Using PBEsol in the unnamed code, we look for the pressure at which the minimum direct gap of Ge3N4 (P31c) equals 2.98 eV to within 0.04 eV. Keep in mind that calculations are available only at 0, 4, 8 and 16 GPa, so the answer has to be one of these settings.

We start at 0 GPa and obtain 2.23 eV. A value that is too low at an extreme setting leaves only one direction open. Accordingly, 4 GPa was examined next, and it gave 2.45 eV. A straight line through the last two runs reaches the target at about 13.6 GPa. The nearest available setting is 16 GPa, which gives 2.98 eV. That is within the tolerance, which ends the search after three runs.